The task is to identify, among 13 films with (100) faces, one with a surface energy of 1.7 J/m² within 0.1 J/m². Calculations with PET-MAD-S 1.6 in UPET are carried out for one candidate at a time. Earlier calculations provide the mean nearest-neighbour distance for every candidate, as set out in the following table.

| candidate | crystal structure | film | mean nearest-neighbour distance (Å) |
|---|---|---|---|
| Cs2NF(100) | Imm2 | 7.4 Å | 2.63 |
| GeTe(100) | rock salt | 18.0 Å | 2.78 |
| Al2InAs3(100) | I-4m2 | 6.1 Å | 2.48 |
| Co2NiSi6(100) | Immm | 3.8 Å | 2.27 |
| WMoSi4(100) | C2/m | 7.8 Å | 2.53 |
| WP(100) | Pnma | 5.7 Å | 2.43 |
| CuAg2Sn(100) | Pmn2_1 | 4.6 Å | 2.72 |
| Pb5SeS4(100) | C2/m | 12.3 Å | 2.77 |
| LaAl4(100) | I4/mmm | 8.7 Å | 2.76 |
| Ti2N(100) | rutile | 5.0 Å | 2.01 |
| TiSi(100) | Pnma | 16.3 Å | 2.46 |
| ZrAl3(100) | I4/mmm | 8.0 Å | 2.82 |
| Sc3Al2N5(100) | C2/m | 10.4 Å | 2.02 |

Within films with (100) faces, earlier results suggest that the surface energy is mostly lower where the mean nearest-neighbour distance is larger. The candidates are chosen with this in mind.

1. The search started from Al2InAs3(100), for which the calculated surface energy is 0.8 J/m².
2. Since the value falls short of the target, the next candidate was chosen with a smaller mean nearest-neighbour distance. This is Co2NiSi6(100), at 2.27 Å, and the result was 1.7 J/m².

This identifies the crystal sought, and no further candidates need to be examined.